Target: a Fermi velocity of 4.80 ×10⁵ m/s for TiVCN (P4/mmm), with a tolerance of 0.01 ×10⁵ m/s. We vary the strain along [001] under uniaxial stress and calculate each case with PW91 in GPAW. The atoms sit where a prior PBEsol relaxation put them. Only -2, -1, 0, +1 and +2 % are possible settings for a run here.

We start at +2 % and get 4.75 ×10⁵ m/s. The first run used a setting at the end of the range. Its result was too low. Only settings on one side remain. The next run uses +1 %. It gives 4.81 ×10⁵ m/s. That is within the tolerance, so the search stops here.